# Finding the share of P replaced by As that gives BP (zinc blende) a chosen lattice parameter a

The share of P replaced by As is varied until the lattice parameter a of BP (zinc blende), calculated with PBEsol in VASP, lies within 0.01 Å of 4.65 Å. Calculations are available only at 0, 25, 50, 75 and 100 %.

The search starts at 0 %, which gives 4.52 Å. Too low at the end of the range: the first run leaves only one side to search. Running 25 % next gives 4.58 Å. The last two runs, joined by a straight line, point to about 54 %. At 50 %, the nearest available setting, the value is 4.65 Å. That lies close enough to the target of 4.65 Å, and the search stops here.